Screening of crystals that contain caesium for a target band gap

It is to be found which of 10 crystals that contain caesium reaches a band gap of 8.143 eV to within 0.200 eV. For this, rSCAN calculations in VASP 6.6.1 are run on one candidate at a time. Prior to these calculations, all structures were relaxed with r2SCAN.

The mean atomic mass of each candidate is already known and is listed below.

| candidate | structure | mean atomic mass (u) |
|---|---|---|
| CsLaPb2O6 | P4/mmm | 78 |
| Cs2NaYF6 | Fm-3m | 49 |
| Cs2PtC2 | P-3m1 | 97 |
| CsRbNi2Cl6 | P-6m2 | 55 |
| Cs4MnNi3F12 | R-3m | 50 |
| Cs4CdNi3F12 | R-3m | 52 |
| CsBi2 | cubic Laves | 184 |
| CsLiS | P6_3/mmc | 57 |
| Cs2NaYBr6 | Fm-3m | 86 |
| Cs2NaYCl6 | Fm-3m | 59 |

In choosing candidates, use is made of earlier results for crystals that contain caesium, in which a smaller band gap was mostly found where the mean atomic mass was higher.

A first calculation was made for Cs2PtC2, giving 1.333 eV. The value is too low. The search moves to a lower mean atomic mass. For Cs2NaYF6, with 49 u, the result is 8.052 eV. This crystal is therefore taken to be the one sought, and the search is concluded after two runs.